Lattice parameter b of ZnH6C2 (P2_1/c) as a function of pressure

For ZnH6C2 (P2_1/c), the lattice parameter b depends on pressure. Which value gives 6.47 Å, within 0.02 Å? HSE06+D3 calculations in VASP decide. Only a limited set of settings is available. It consists of 0, 1, 3 and 4 GPa.

First try: 0 GPa. This gives 6.83 Å. We know that pressure usually shortens the lattice parameters. The current value is too high. This points to 3 GPa as the next setting. The result is 6.53 Å. A straight line through the last two runs reaches the target near 3.6 GPa. The closest available setting is 4 GPa. It gives 6.46 Å. Close enough. The target of 6.47 Å is reached, and the search ends after three runs.